**Lattice parameter a of TaVO5 (Pm) as a function of pressure**

For TaVO5 (Pm), the lattice parameter a depends on the pressure. This search finds the pressure that gives a lattice parameter a of 3.79 Å, within 0.01 Å. The calculations are done with PET-OMat-S in UPET. Calculations are restricted to the settings 0, 1.5, 3, 4.5 and 6 GPa.

The search starts at 0 GPa. The result is 3.82 Å. The current value is too high. It is known that pressure usually shortens the lattice parameters. The search therefore moves to 3 GPa, which gives 3.79 Å. The result is close enough to the target. The search finishes after two runs.